Which of 14 crystals of space group P3m1 has a density of 10.481 g/cm³, within 0.200 g/cm³? You calculate the density for one candidate at a time with LDA in VASP. Here is the known mean atomic mass of each candidate.

```
candidate   mean atomic mass (u)
Hf3SnO8                    65.18
ZnCd3S4                    66.36
TiTa3C4                    79.85
GaIn3Se3S                  85.39
MgMn2BiSb                  92.98
TiFe8WMo2                  72.53
SiSn2                      88.50
ScInN2                     46.95
HfSnSe2S2                  86.54
TiTa3Co8                   88.52
ReMoSe3S                   91.86
TaSi3C4                    39.16
In3CoAu                   120.07
Hg6TeSe3S2                136.01
```

Past results for crystals of space group P3m1 guide the search. In these crystals a higher mean atomic mass mostly means a higher density. The search begins with Hf3SnO8. The calculation yields a density of 3.728 g/cm³. To raise the value, you take In3CoAu, with a higher mean atomic mass (120.07 u), and obtain 10.674 g/cm³. That matches the target of 10.481 g/cm³, and the search ends after two runs.